## Tuning the electronic permittivity of BaO (rock salt) through the share of Ba replaced by Sr

Sought is the share of Ba replaced by Sr at which BaO (rock salt) has an electronic permittivity of 3.956 (within 0.020). Calculations with AM05 in VASP are used for this. All structures had been relaxed beforehand, with r2SCAN. Runs may be carried out at 0, 25, 50, 75 and 100 %, and at no other settings.

First, 0 % is tried. This gives 4.201. Too high a value was returned by the first run, made at an extreme setting. This left settings on a single side, of which 50 % was taken next. It gave 4.037.

From a straight line through the last two results, the target is expected near 75 %. The run is made at 75 % and gives 3.944. 3.944 at 75 % is within the tolerance, so the target is met.